## Which pressure gives NdVO3 (cubic perovskite) the wanted change in volume per atom

The goal is the pressure that brings the change in volume per atom of NdVO3 (cubic perovskite) to -2.65 %, with a tolerance of 0.10 %. The runs use PBEsol in VASP. Only the settings 1.5, 3, 4.5 and 6 GPa are available for runs.

The search begins at 4.5 GPa, with a result of -2.02 %. Too high, and with only one run the right direction is unclear, so we probe 6 GPa, which returns -2.63 %. The target of -2.65 % is met within the tolerance, so no further run is needed.